Volume per atom of Cd3Te2Se (I-4m2) and the biaxial strain in the (001) plane required for a given value

The task is to find the biaxial strain in the (001) plane at which Cd3Te2Se (I-4m2) has a volume per atom of 32.00 Å³, to within 0.03 Å³. The answer is sought through PBEsol calculations in VASP. Only the settings -1.6, -0.8, 0, +0.8 and +1.6 % may be used for the runs.

The search begins at 0 %, which gives 32.14 Å³. The search has so far produced a value that is too high. Because stretching a crystal usually gives it more volume, it proceeds to -1.6 %, where the result is 31.81 Å³. A straight line through the last two runs reaches the target at about -0.68 %. The nearest available setting, -0.8 %, gives 31.98 Å³. That result lies within the tolerance, and the search is complete.